Candidates are calculated one after another until one has a band gap of 2.57 eV, within 0.09 eV. The pool holds 12 crystals of three elements. The method is PBE+D3(BJ) in Quantum ESPRESSO 7.5. The crystal structures had been relaxed beforehand with PBEsol.

The following table lists each candidate with its mean atomic mass.

```
candidate          mean atomic mass (u)
LaH2F (P6/mmm)                    39.98
CdAuSi (Fmmm)                    112.49
AgBiS2 (R-3m)                     95.24
Cd3Se2S (Imm2)                    87.87
In2AgSn2 (I4/mmm)                114.99
Ca3AsP (Pmm2)                     45.23
MgZn3S4 (Pm-3m)                   43.59
SrZn3O4 (R-3m)                    43.47
ZnSnN2 (R3m)                      53.03
GaInAs2 (R3m)                     83.60
RbAgO (P4/nmm)                    69.78
KIO3 (R3m)                        42.80
```

For crystals of three elements, the mean atomic mass and the band gap tend to move in opposite directions. A higher mean atomic mass usually means a smaller band gap. The search uses this pattern. Candidate one is AgBiS2. The calculated value is 0.43 eV. A result that is too low calls for a lower mean atomic mass. The candidate LaH2F has 39.98 u. It yields 2.51 eV. With this result the search is complete after two runs. This crystal is the answer.